**Screening crystals that contain sodium for a target maximum atomic spin moment**

Calculations with PBEsol, performed in Quantum ESPRESSO for one candidate at a time, are used to find which of 9 crystals that contain sodium has a maximum atomic spin moment of 2.548 μB to within 0.100 μB.

Values of the volume per atom from earlier calculations are listed below for all candidates.

| candidate | structure | volume per atom (Å³) |
|---|---|---|
| NaMnF3 | cubic perovskite | 13.889 |
| Na6MnCl8 | Fm-3m | 23.108 |
| NaMnSb | P4/nmm | 22.986 |
| Na2MnO3 | C2/m | 10.322 |
| NaLiFe2F6 | Amm2 | 10.669 |
| NaV2O4 | spinel | 11.013 |
| NaVS2 | R-3m | 17.483 |
| Na2Mn2AsP | P4mm | 16.843 |
| NaVO2 | C2/m | 10.024 |

In earlier results for crystals that contain sodium, the crystals with a larger volume per atom mostly also have a larger maximum atomic spin moment. The search makes use of this.

NaMnF3 is calculated first. Its maximum atomic spin moment is 4.046 μB. This is too high, so a crystal with a smaller volume per atom is taken next. The choice is Na2MnO3, with a volume per atom of 10.322 Å³, and it gives 2.491 μB. This crystal therefore meets the target of 2.548 μB, and the search concludes after two runs.